At what pressure does CuSbSeO (R3m) reach a mean nearest-neighbour distance of 2.286 Å, to within 0.001 Å? To find out, we run SevenNet-l3i5 calculations in SevenNet at several settings. Only the following settings are available for runs: 0, 2, 4 and 8 GPa.

The first run, at 0 GPa, gives 2.295 Å. The current result is too high. It is known that pressure usually brings the atoms closer together, so the search continues with 4 GPa. This gives 2.278 Å. From the last two runs, a linear estimate lands at about 2.1 GPa. The closest setting we have is 2 GPa. There the value is 2.286 Å. This meets the target within the tolerance. The search took three runs in total.